## Searching crystals of space group Pm-3m for a wanted volume per atom

The task: among 13 crystals of space group Pm-3m, find a crystal with a volume per atom of 28.638 Å³, within 0.700 Å³. CP2K with LDA calculates one candidate after another.

We start from the mean atomic mass of each candidate, which the table gives:

```
candidate  mean atomic mass (u)
Zr3VC4                     46.6
CaGa6                      65.5
Sc4CN3                     29.2
ScIn3N4                    55.7
Ge                         72.6
Bi                        209.0
ZnNi3C                     50.7
ZnIn3Se3S                  84.9
Ca3GeO                     41.8
Cd4SeS3                    78.1
MgCo3C                     42.6
Na4I3F                     61.5
Pb4TeS3                   131.6
```

To choose among the candidates, the search uses what earlier results show for crystals of space group Pm-3m, namely that a higher mean atomic mass mostly comes with a larger volume per atom.

We begin with Na4I3F and obtain 27.895 Å³.

The result lies below the target. We therefore turn to CaGa6, whose mean atomic mass of 65.5 u is higher, and obtain 28.540 Å³.

This value meets the target of 28.638 Å³, so the search has found its crystal.